Here we search for one setting. What pressure brings the width of the top valence band of CuCl (zinc blende) to 1.12 eV? We accept any result within 0.01 eV. The runs use the unnamed code with PBE. We can only run the calculation at a fixed set of settings. These are -2, -1, 0, 0.3, 0.7, 1.5, 3, 5, 7.5 and 10 GPa.

Our starting point is 0 GPa. There the value is 1.08 eV. That is too low. One run does not tell us which way to go. So we make a second run, at 5 GPa. It gives 1.31 eV. Fit a straight line to the last two points. The target falls at roughly 0.87 GPa. So we run at 0.7 GPa, the nearest setting. We get 1.12 eV. This is within the tolerance, and the search ends. In total we made three runs.